## A search among crystals of space group Fd-3m for a given Debye temperature: progress report

We are looking for a crystal among 12 crystals of space group Fd-3m whose Debye temperature is 219.0 K, to within 20.0 K. Each candidate is calculated with PBEsol in the unnamed plane-wave code, one after the other.

Earlier calculations already give the mean nearest-neighbour distance for every candidate. These values are collected here.

```
candidate  mean nearest-neighbour distance (Å)
Mn2Sb2O7                                 1.974
Lu2Ti2O7                                 2.002
LiInTe2                                  2.967
La2Mn2O7                                 2.014
RbIn                                     3.527
LiZn                                     2.624
Sn2Sb2O7                                 2.120
Lu2Hf2O7                                 2.106
Lu2Sn2O7                                 2.099
Lu2Zr2O7                                 2.116
Ti2Sb2O7                                 2.025
CsIn                                     3.632
```

Among crystals of space group Fd-3m, a larger mean nearest-neighbour distance has mostly gone together with a lower Debye temperature in earlier results. That trend helps decide which candidate to try next.

Our first calculation was for Lu2Sn2O7. Its Debye temperature is 486.9 K.

Since the value is too high, we picked LiInTe2, which has a larger mean nearest-neighbour distance of 2.967 Å. The result is 208.6 K.

That matches the target of 219.0 K within the tolerance, and the search ends after two runs.